We want to find the biaxial strain in the (001) plane at which HfV2H4 (I4_1/a) has a density of 8.255 g/cm³, give or take 0.009 g/cm³. To get there we run PET-OMat-S calculations in UPET. The list of possible settings is short: -1.5, -1, -0.5 and 0 %. Nothing outside that list can be run.

A first run at −1.5 % gives 8.359 g/cm³. The result is too high. It helps to recall that stretching a crystal usually lowers its density. Following that, we try −0.5 %, which gives 8.279 g/cm³.

The linear estimate from the last two runs is about −0.20 %. We take 0 %, the nearest setting we have, which gives 8.236 g/cm³. We end up with −0.5 % and 0 %, two neighbouring settings whose results bracket 8.255 g/cm³ without either falling within the tolerance. The closer one is 0 %, at 8.236 g/cm³. A straight line between them crosses the target at about −0.22 %.